# Worked example: the biaxial strain in the (010) plane at which WGeO4 (Pnna) reaches a given density

At what biaxial strain in the (010) plane does the density of WGeO4 (Pnna) reach 6.510 g/cm³, to within 0.010 g/cm³? We answer this with calculations using PBE in VASP. The settings at which a run can be made are -1, -0.5, 0, +0.5 and +1 %, and none besides.

The opening run is made at 0 %, and it returns 6.481 g/cm³. It is known that stretching a crystal usually lowers its density. With the present result too low, that points us towards -1 %, and the calculation there gives 6.583 g/cm³. Drawing a straight line through the two most recent results, we expect the target near -0.28 %. We therefore run at -0.5 %, the closest setting to hand, and obtain 6.532 g/cm³. The target of 6.510 g/cm³ lies between the results for -0.5 % and 0 %, which are neighbouring settings, but neither result is within the tolerance. The closer of the two is -0.5 %, with 6.532 g/cm³. A straight line between the two results reaches the target at about -0.28 %.